Biaxial strain in its plane as a control on the mean nearest-neighbour distance of Pt2Se3S (single layer)

Which biaxial strain in its plane gives Pt2Se3S (single layer) a mean nearest-neighbour distance of 2.484 Å, within 0.002 Å, is the question here, and calculations with PBE in Quantum ESPRESSO 7.5 settle it. We restrict the runs to 0, +1.2, +2.4 and +4.8 %, and no intermediate settings are computed.

At +4.8 %, the first calculation yields 2.513 Å. The current result is too high, and stretching a crystal usually moves its atoms apart. The next run therefore uses +1.2 % and yields 2.480 Å. With the target enclosed by +1.2 % and +4.8 %, the search moves to +2.4 % in between and finds 2.490 Å. The search ends without a match. Settings +1.2 % and +2.4 % bracket the target of 2.484 Å, yet both miss it by more than the tolerance. The nearer result belongs to +1.2 %, at 2.480 Å, and a straight line through the two results crosses the target at about +1.7 %.